Our candidates are 10 crystals that contain copper. The goal is a formation energy of −0.18 eV/atom, within 0.01 eV/atom. Each calculation uses PET-OMAD-S+D3(BJ) in UPET 0.3.1 and covers one crystal.

Earlier calculations give the mean nearest-neighbour distance of each candidate. Here they are.

\begin{tabular}{lrr}
\hline
candidate & structure & mean nearest-neighbour distance (Å) \\
\hline
Cu4Br3Cl & P-43m & 2.310 \\
InCd2CuSe4 & I-42m & 2.456 \\
Zn2Cu4SiGeSe8 & Amm2 & 2.339 \\
Cu4BrCl3 & P-43m & 2.279 \\
In2Cu2SeS3 & C2 & 2.319 \\
CuCl & zinc blende & 2.264 \\
AlCuTe2 & I-42d & 2.547 \\
Cu2ZnSnSe4 & I-4 & 2.389 \\
Cu2HgSnSe4 & I-42m & 2.419 \\
Al2Cu2SeS3 & C2 & 2.259 \\
\hline
\end{tabular}

Among crystals that contain copper, a larger mean nearest-neighbour distance mostly goes with a higher formation energy, according to earlier results. That helps us pick the next candidate.

We begin with CuCl and get −0.38 eV/atom. The result is too low. We move to a larger mean nearest-neighbour distance and take Zn2Cu4SiGeSe8 (2.339 Å). It gives −0.30 eV/atom. From the last two results, a straight line points to a mean nearest-neighbour distance of roughly 2.452 Å. We take InCd2CuSe4, with 2.456 Å, as the closest. It gives −0.40 eV/atom. The rule of thumb fails for InCd2CuSe4. Its result is further from the target. Other things matter besides the mean nearest-neighbour distance. We go on. We are below the target. So we look for a larger mean nearest-neighbour distance. AlCuTe2, at 2.547 Å, gives −0.18 eV/atom. That is close enough to −0.18 eV/atom. This crystal is the one we wanted.